One by one, 12 crystals of two elements are calculated with MACE-MPA-0 in MACE, with the goal of finding a density of 6.7 g/cm³ within 0.6 g/cm³.

For every candidate, the mean atomic mass is known in advance and is given in the following table.

| candidate | structure | mean atomic mass (u) |
|---|---|---|
| GeO2 | C2 | 35 |
| PdMo3 | Cu3Au type | 99 |
| NbNi3 | Pmmn | 67 |
| LaZn | CsCl type | 102 |
| Co4B3 | C2/c | 38 |
| Na3P | ReO3 type | 25 |
| ZrPt8 | I4/mmm | 184 |
| ScH2 | fluorite | 16 |
| BN | wurtzite | 12 |
| Zn5Pt3 | Pmm2 | 114 |
| Sn2O | CdI2 type | 84 |
| W3C | Pnma | 141 |

Among crystals of two elements, a higher mean atomic mass has mostly gone together with a higher density in earlier results, and the search makes use of this.

A first calculation on GeO2 yields 2.9 g/cm³. Being below the target, this result leads us to Sn2O, which has a higher mean atomic mass of 84 u. The calculation returns 6.9 g/cm³. The search thus ends with this crystal, which matches the target of 6.7 g/cm³ within the tolerance. In total it took two runs.